Finding the biaxial strain in the (001) plane at which MnFeNi6 (P4/mmm) reaches a target maximum atomic spin moment

At what biaxial strain in the (001) plane is the maximum atomic spin moment of MnFeNi6 (P4/mmm) equal to 3.40 μB, within 0.01 μB? We answer with PBE runs in VASP. The available settings are limited to -1.2, 0, +1.2 and +2.4 %.

A first run at 0 % yields 3.34 μB.

Too low. A single run does not tell the direction, so we try +1.2 % as well and get 3.37 μB.

Drawing a straight line through the last two points puts the target near +2.4 %. We run the nearest setting, +2.4 %, and get 3.39 μB.

The result meets the target 3.40 μB within the tolerance, so no further run is needed.